For InAs (zinc blende), the share of As replaced by Bi is sought that gives a lattice parameter a of 6.659 Å, with a tolerance of 0.030 Å. All runs use SCAN+rVV10 in VASP. The available settings are limited to 0, 25, 50, 75 and 100 %, and each run uses one of these.

First setting: 25 %. Result: 6.225 Å. Below target, direction unknown. Second run at 0 %: 6.076 Å. On a linear estimate the target lies at about 98 %. Of the settings available, 100 % is nearest. It gives 6.675 Å. This meets the target of 6.659 Å within the tolerance, and the search stops here.